Problem: at which pressure does the change in volume per atom of Ba2ZnMoO6 (Fm-3m) reach -2.80 %, within 0.30 %? We answer this with calculations using PBEsol in the unnamed code. Only the settings 4, 8, 12 and 16 GPa are available for the calculations.

A first calculation at 16 GPa yields -8.64 %. A first result below the target at the outermost setting leaves only one direction open. The search therefore turns to 8 GPa and finds -4.87 %. From the last two points, a straight line predicts the target at roughly 3.6 GPa. We choose 4 GPa, which is closest. The result is -2.61 %. The result agrees with the target -2.80 % within the tolerance. We stop after three runs.